Among 10 films that contain gallium, the search looks for one whose band gap comes to 2.1 eV, give or take 0.1 eV, calculating candidates one by one with PBEsol in GPAW 26.7.0.

Previous calculations supply the starting point here, namely the mean nearest-neighbour distance of each candidate:

| candidate | crystal structure | film | mean nearest-neighbour distance (Å) |
|---|---|---|---|
| GaAuTe2(11-20) | R3m | 8.9 Å | 2.62 |
| LiGaS2(100) | Pmn2_1 | 17.1 Å | 2.26 |
| GaF3(10-10) | R-3c | 4.3 Å | 1.87 |
| Ga5SbAs4(100) | Imm2 | 8.2 Å | 2.47 |
| Ga3In2As5(100) | C2 | 13.8 Å | 2.52 |
| AlGaS3(100) | C2/m | 7.6 Å | 2.28 |
| Li2GaRh(110) | F-43m | 6.3 Å | 2.50 |
| Al2GaCu2(11-20) | P3m1 | 6.2 Å | 2.48 |
| Hf2GaSi(100) | Pmn2_1 | 5.6 Å | 2.61 |
| GaBSb2(11-20) | R3m | 8.0 Å | 2.34 |

For films that contain gallium, previous calculations show that those with a larger mean nearest-neighbour distance usually have a smaller band gap, and the search makes use of this trend.

The first candidate is Ga5SbAs4(100), and its band gap comes out at 0.9 eV. That is too low, so the next candidate should have a smaller mean nearest-neighbour distance: LiGaS2(100), with 2.26 Å. It gives 2.1 eV. That is within the tolerance, so this crystal is the one the search was looking for, found after two runs.